Searching single layers that contain chlorine for a target electron affinity

Among 8 single layers that contain chlorine, which one comes to an electron affinity of 4.3 eV, within 0.1 eV? To find out, LDA calculations are run in GPAW, one crystal at a time. The crystal structures were relaxed beforehand with r2SCAN+D3(BJ), a different method from the one used for these values.

The table below collects the band gap for every candidate, as found in earlier calculations.

| candidate | band gap (eV) |
|---|---|
| ScAlCl6 | 3.686 |
| YCl3 | 4.747 |
| CdCl2 | 3.902 |
| AlClO | 5.836 |
| AlCl3 | 5.542 |
| MgCl2 | 4.448 |
| Cd3Br4Cl2 | 3.440 |
| BeCl2 | 6.193 |

In previous results for single layers that contain chlorine, the electron affinity is mostly smaller when the band gap is larger. That trend guides which candidate to try.

We start with BeCl2. Its electron affinity comes out as 1.6 eV.

Since the value lies below the target, we take ScAlCl6, whose band gap is smaller at 3.686 eV. Its result is 4.5 eV.

Through the last two results a straight line suggests a band gap near 3.859 eV. CdCl2, at 3.902 eV, is the nearest of the remaining candidates and gives 4.3 eV.

This crystal is the one that was looked for, so the search stops here.